We determine, through calculations with MACE-MPA-0 in MACE 0.3.16, the share of Ni replaced by Ir at which the mean nearest-neighbour distance of Ni3PdSi4 (Pm) equals 2.3153 Å within 0.0050 Å. Because the runs could be performed only at 0, 16.7, 50, 83.3 and 100 %, the search for the wanted value is restricted to these settings.

A first calculation at 83.3 % gives 2.3865 Å. Since the value is too high and one point gives no direction, we try 50 % next, which yields 2.3603 Å. The previous step moved toward the target without reaching it, so we continue to 0 %, which yields 2.3174 Å. That is close enough to the target of 2.3153 Å, and the search is complete after three runs.